At which strain along [0001] under uniaxial stress does the volume per atom of Sn4SeS7 (P3m1) come to 23.93 Å³, within 0.04 Å³? I answered this with PET-OMat-S+D3(BJ) calculations in UPET 0.3.1. The settings are limited to 0, +1.5, +3 and +4.5 %, so any run has to use one of them.

I started at 0 %, which gave 23.06 Å³. At this point the result was too low. It is known that stretching a crystal usually gives it more volume, and that told me which side to search on. The next setting was +1.5 %, with a result of 23.36 Å³. A linear estimate from the last two runs points to about +4.3 %. I used +4.5 %, the closest available setting, and it gave 23.95 Å³. Since this lies within the tolerance, no further runs were needed. The search took three runs in total.